**A search over crystals that contain lead for a given longitudinal speed of sound**

Which of 11 crystals that contain lead has a longitudinal speed of sound of 3.67 km/s, within 0.20 km/s? The longitudinal speed of sound is calculated for one candidate at a time, with GFN1-xTB in tblite. The following table gives the mean nearest-neighbour distance of the candidates, as obtained in earlier calculations.

| candidate | mean nearest-neighbour distance (Å) |
|---|---|
| Si5PbC6 (P31m) | 1.95 |
| Ge5Sn4Pb (R3m) | 2.60 |
| Si3PbC4 (Pmm2) | 1.95 |
| Si6SnPb (P-42m) | 2.48 |
| Si9GePb2C12 (P3m1) | 1.96 |
| Ge15Pb (P3m1) | 2.52 |
| Si3Ge3PbC (P3m1) | 2.28 |
| Si4PbC5 (R3m) | 1.94 |
| Ge11Pb (P3m1) | 2.52 |
| Si2PbN4 (P2_1/m) | 1.79 |
| Si4Ge5Pb (I-4m2) | 2.50 |

The choice is guided by earlier results for crystals that contain lead, which show that those with a larger mean nearest-neighbour distance mostly have a lower longitudinal speed of sound.

The search opens with Si6SnPb. Its longitudinal speed of sound is 5.21 km/s.

Too high. We move to a larger mean nearest-neighbour distance and take Ge5Sn4Pb, whose mean nearest-neighbour distance is 2.60 Å. The result is 3.75 km/s.

The result falls within the tolerance, and the search among the crystals stops here after two runs.